The question here is at which pressure the volume per atom of Be4Te3Se (P-4m2) reaches 20.2 Å³, within 0.1 Å³. We answer it with GFN1-xTB calculations in tblite 0.8.0. Runs can only be done at the following settings: 0, 2, 4 and 6 GPa.

We start at 0 GPa and get 20.4 Å³. Running 4 GPa next gives 19.5 Å³. The choice of side comes from the fact that pressure lowers the volume per atom, and the value before it was too high. We now know the target is somewhere between 0 GPa and 4 GPa. A run at 2 GPa gives 19.9 Å³. Neither 0 GPa nor 2 GPa gets within the tolerance, even though the target of 20.2 Å³ lies between their results and no other setting sits between them. 0 GPa comes closest with 20.4 Å³. Drawing a straight line between the two results gives about 0.8 GPa for the target.

Every run from the steps above, in order:

<table>
<tr><th>pressure (GPa)</th><th>volume per atom (Å³)</th></tr>
<tr><td>0</td><td>20.4</td></tr>
<tr><td>4</td><td>19.5</td></tr>
<tr><td>2</td><td>19.9</td></tr>
</table>